### Searching among films that contain gallium for a given ionisation energy

Among 9 films that contain gallium, the aim was to find one with an ionisation energy of 4.58 eV, within 0.03 eV. Each candidate was calculated separately with PBEsol in GPAW.

The following table gives the band gap of the candidates, which had been calculated earlier.

```
candidate         crystal structure                    film  band gap (eV)
GaAlAs2(11-20)                 P3m1                  10.0 Å            1.3
AlGa3Sb4(010)                    Cm                   8.7 Å            0.6
AlGaInSb3(100)                 Imm2                   4.4 Å            0.9
AlGa2SbAs2(100)              Pmn2_1                   8.2 Å            0.8
Ga2Cu2Te3Se(110)                  –  8 Å, Se at the surface            0.9
Ga2BSb2As(100)                 Imm2                   4.0 Å            0.9
Ga3Sb2As(100)                 I-4m2                   8.4 Å            0.4
GaIn2As3(100)                  Imm2                   8.4 Å            1.0
GaAgTeSe(11-20)                P3m1                   7.7 Å            1.0
```

For films that contain gallium, earlier results had shown that a larger band gap mostly went with a higher ionisation energy. The next candidate was chosen with this in mind.

The search began with AlGaInSb3(100). Its ionisation energy came out as 4.86 eV. To bring the value down, a candidate with a smaller band gap was needed. The choice was AlGa3Sb4(010), at 0.6 eV, and its result was 4.65 eV. A linear estimate from the last two results placed the target at a band gap of about 0.5 eV. The nearest candidate left was Ga3Sb2As(100) (0.4 eV), which gave 4.59 eV. This identified the crystal that had been sought, so no more candidates were checked.